Calculations with r2SCAN in the unnamed code are used to search 10 crystals of space group C2/m for one with a Debye temperature of 245.6 K, within 10.0 K. Only one candidate is calculated at a time.

The mean atomic mass of each candidate is already known and is listed below.

```
candidate,mean atomic mass (u)
Ni2BC,35
MnRu5Sn6,106
NbWSi4,65
NbCo4Mo,71
Cs2CuAuO2,93
Ca2Mg4TeS5,39
GeSn3O8,46
ScIn2Cu3O6,47
Si3Ge,39
TaIr5,190
```

Earlier results for crystals of space group C2/m show that those with a higher mean atomic mass mostly have a lower Debye temperature. This is used to guide the choice of the next candidate.

The first candidate chosen is Cs2CuAuO2. Its Debye temperature is calculated as 118.6 K. A value below the target calls for a crystal with a lower mean atomic mass. The choice falls on NbWSi4 (65 u), which yields 643.6 K. From a linear estimate based on the last two results, the target should be met at a mean atomic mass near 86 u. The closest candidate left is NbCo4Mo, with 71 u, for which 404.3 K is obtained. On the basis of the results obtained and the rule used to guide the search, the required crystal is expected to have a mean atomic mass between 71 u and 93 u. None of the candidates not yet calculated falls within this interval. The closest value found is that of Cs2CuAuO2, 118.6 K, and the search is therefore ended after three runs.